The task is to pick from 9 crystals that contain strontium the one whose refractive index comes within 0.010 of 2.070. Calculations with LDA in VASP are run for one candidate at a time. We start from structures that had already been relaxed with r2SCAN.

For each candidate, the minimum direct gap has been calculated before, and we gather these values in the table below.

```
candidate,structure,minimum direct gap (eV)
Sr2HfGeO6,Fm-3m,4.52
Sr2TiO4,I4/mmm,2.08
Sr2HfSiO6,Fm-3m,4.16
Sr2CdSe2F2,P-4m2,1.68
SrO2,Cmcm,2.70
Sr3HfTiO7,I4mm,2.05
Sr2TaAlO6,Fm-3m,3.55
SrTi2PbO6,Pmm2,2.16
SrMgC4,Cmmm,2.64
```

Earlier results for crystals that contain strontium show that minimum direct gap and refractive index mostly move in opposite directions, so that a larger minimum direct gap tends to go with a smaller value of refractive index. We use this to guide the choice among the candidates.

Beginning with Sr2TaAlO6, we find 2.098. The value lies above the target, so the next candidate should have a larger minimum direct gap. We take Sr2HfSiO6, with 4.16 eV, and obtain 2.065. This is the crystal we were looking for, and it took two runs to find it.